**Which biaxial strain in the (0001) plane gives the wanted Fermi velocity for La (hcp)**

The Fermi velocity of La (hcp) should come to 4.199 ×10⁵ m/s, within 0.009 ×10⁵ m/s. The question is which biaxial strain in the (0001) plane achieves this. Runs with PBE in PySCF 2.15.1 are used to find out. Relaxation of the structures was done first, with LDA. Settings are fixed in advance. They are 0, +1, +2 and +3 %, and runs are possible at these only.

First run: at +2 %, the value is 4.153 ×10⁵ m/s. The value is too low. With only one run, the right direction is unclear. The second run, at 0 %, gives 4.291 ×10⁵ m/s. A linear estimate from the last two runs points to about +1.3 %. The closest setting that can be used is +1 %. The result there is 4.204 ×10⁵ m/s. This is within the tolerance. The search ends.